**Which of the crystals of space group P4/mmm has the wanted formation energy**

Question: which of 12 crystals of space group P4/mmm has a formation energy of −0.7810 eV/atom, within 0.0900 eV/atom? We calculate the formation energy with rev-vdW-DF2 in VASP, one candidate at a time. Here is the volume per atom of each candidate, known from earlier calculations:

| candidate | volume per atom (Å³) |
|---|---|
| Sc2GaCu | 17.8 |
| CaFeCO2 | 11.0 |
| Nb2AgRu | 16.6 |
| Al4Ni3Ag | 12.9 |
| LuAl2GaO6 | 9.9 |
| Cd2SeS | 21.8 |
| Sn2TeSe | 30.0 |
| Sc2GaAg | 19.2 |
| Cd4Se3S | 22.5 |
| LuAl2InO6 | 10.0 |
| Pb2TeSe | 32.1 |
| InAuPd2 | 16.7 |

In earlier results for crystals of space group P4/mmm, volume per atom and formation energy mostly rise together: a larger volume per atom, a higher formation energy. That tells us where to look.

First candidate: InAuPd2. Its formation energy comes out at −0.4275 eV/atom.

Too high. So next a crystal with a smaller volume per atom: Al4Ni3Ag, whose volume per atom is 12.9 Å³. It gives −0.4860 eV/atom.

Since that is too high, we pick a crystal with a smaller volume per atom, namely LuAl2InO6 at 10.0 Å³. It gives −2.7088 eV/atom.

Linear estimate from the last two results: a volume per atom of about 12.5 Å³. The closest remaining candidate is CaFeCO2 (11.0 Å³). Result: −0.9476 eV/atom.

After four runs, the search ends without a match. The rule behind the search, together with the results, puts the volume per atom of the wanted crystal between 11.0 Å³ and 12.9 Å³, and no candidate we have not yet tried lies in that interval. The nearest result was for CaFeCO2, with −0.9476 eV/atom.